Among 12 crystals that contain cadmium, which one reaches an effective electron mass of 0.061 mₑ, within 0.010 mₑ? We calculate the effective electron mass with PBE in the unnamed plane-wave code, candidate by candidate. Earlier calculations give the minimum direct gap of each candidate. The table lists these values.

| candidate | structure | minimum direct gap (eV) |
|---|---|---|
| Be3CdO4 | I-42m | 3.049 |
| Ca2CdHgS4 | P3m1 | 0.883 |
| Cd2Pb3Te3Se2 | Cm | 1.267 |
| Zn2Al2CdO6 | R3m | 0.754 |
| CaZn4CdO6 | Cm | 0.883 |
| Zn2Cd2SeS3 | P3m1 | 0.650 |
| ZnCd5Se6 | R3 | 0.597 |
| CdSi2SnO7 | C2 | 2.816 |
| Mg2ZnCdS4 | Pm | 2.194 |
| Be3CdHgSe5 | Imm2 | 1.160 |
| CdSO4 | Pmn2_1 | 3.235 |
| CdSe | wurtzite | 0.543 |

Among crystals that contain cadmium, a larger minimum direct gap mostly goes with a larger effective electron mass. Earlier results show this. It guides which candidate to try next. We calculate CdSi2SnO7 first. Its effective electron mass is 0.358 mₑ. We are above the target. We pick a crystal with a smaller minimum direct gap. That is Ca2CdHgS4, with 0.883 eV, and it gives 0.153 mₑ. The last result is too high. So the next candidate has a smaller minimum direct gap: CdSe, at 0.543 eV. It gives 0.057 mₑ. The target was 0.061 mₑ. This crystal meets it, so the search stops here.